Finding a given formation energy among crystals that contain zirconium

Task: find which of 10 crystals that contain zirconium has a formation energy of -1.0061 eV/atom, within 0.1000 eV/atom. Formation energy calculated one candidate at a time with PBE in VASP.

From earlier calculations, mean nearest-neighbour distance is already available for each candidate:

```
candidate	structure	mean nearest-neighbour distance (Å)
Ba2ZrTiO6	P4/mmm	2.20
Sc5Zr3Si8	C2	2.60
SrZr2PbO6	Cm	2.14
Zr6CuAu2	C2/m	2.94
Zr3HfO8	R-3m	2.21
SrZr2PbO6	P4/mmm	2.26
ZrHgB2O6	R-3	1.57
ZrHfS4	I-4m2	2.53
YZrFe2Co2	Imm2	2.61
ZrCoP2	P4/nmm	2.44
```

Among crystals that contain zirconium, those with a larger mean nearest-neighbour distance have mostly had a higher formation energy in earlier results, so the search uses mean nearest-neighbour distance as a guide.

First candidate: SrZr2PbO6 (Cm). Formation energy: -2.8930 eV/atom. To bring the result up, YZrFe2Co2 is calculated next, with a larger mean nearest-neighbour distance of 2.61 Å. It gives -0.2040 eV/atom. A line through the last two points gives mean nearest-neighbour distance near 2.47 Å. ZrCoP2, at 2.44 Å, is nearest. Result -0.9717 eV/atom. This is the crystal sought. Search closed.